Which of 11 crystals that contain cobalt has a volume per atom of 13.8 Å³, within 0.2 Å³? We calculate the volume per atom with MACE-MPA-0 in MACE, one candidate at a time. We already know the mean atomic mass of all candidates. They are listed below.

| candidate | structure | mean atomic mass (u) |
|---|---|---|
| InCoSn2 | P-6m2 | 103 |
| CoNi3B2 | C2 | 43 |
| Co2NiPt | C2/m | 93 |
| LuCoCuP2 | I-4m2 | 72 |
| CoIr2RuSi8 | Cmmm | 64 |
| InCoAu | P6_3/mmc | 124 |
| TiAl3Co3Mo | R-3m | 50 |
| FeCo | R-3m | 57 |
| Co4Ni5Pd | P4/m | 64 |
| CoCuP4 | P-1 | 41 |
| Ti3VCo8Sn4 | Pm-3m | 71 |

Earlier results for crystals that contain cobalt show that those with a higher mean atomic mass mostly have a larger volume per atom. We use this to guide the choice. First we calculate CoNi3B2 and obtain 8.8 Å³. The value is too low, so we choose LuCoCuP2, which has a higher mean atomic mass of 72 u. The calculation gives 13.8 Å³. That meets the target of 13.8 Å³ within the tolerance, so this is the crystal we wanted.